**Looking through crystals that contain tin for a target band gap**

To find, among 13 crystals that contain tin, the one with a band gap of 0.85 eV, within 0.10 eV, I calculated the candidates one by one using SCAN in VASP 6.6.1.

Each candidate's formation energy was already available from earlier calculations, and the table below lists them.

| candidate | structure | formation energy (eV/atom) |
|---|---|---|
| Si3Ge3Sn2 | R3m | 0.1335 |
| ThNiSn | half-Heusler | -0.7764 |
| SiSn2C5 | R3m | 1.1366 |
| SnSiO4 | Pmn2_1 | -2.2981 |
| ThPtSn | half-Heusler | -1.3143 |
| GeSn2C | P3m1 | 0.6751 |
| CuSn | NiAs type | -0.0188 |
| SnPbBi2O6 | Pmm2 | -1.2294 |
| MgAuSn | half-Heusler | -0.6556 |
| SnSiO4 | F-43m | -2.1699 |
| K2SnCl6 | P2_1/c | -1.7042 |
| ThPdSn | half-Heusler | -1.0321 |
| SrAlSnH | P3m1 | -0.5357 |

Earlier results for crystals that contain tin show that those with a higher formation energy mostly have a smaller band gap, and I used this to guide the choice. To begin with I took K2SnCl6, which gave 3.39 eV. That is too high, so next I took a crystal with a higher formation energy: Si3Ge3Sn2, whose formation energy is 0.1335 eV/atom. It gave 0.00 eV. The last two results, joined by a straight line, point to a formation energy of about -0.3273 eV/atom. Among the remaining crystals SrAlSnH is closest, with -0.5357 eV/atom, and it gave 0.77 eV. That makes this crystal the one being looked for, and the search stops here.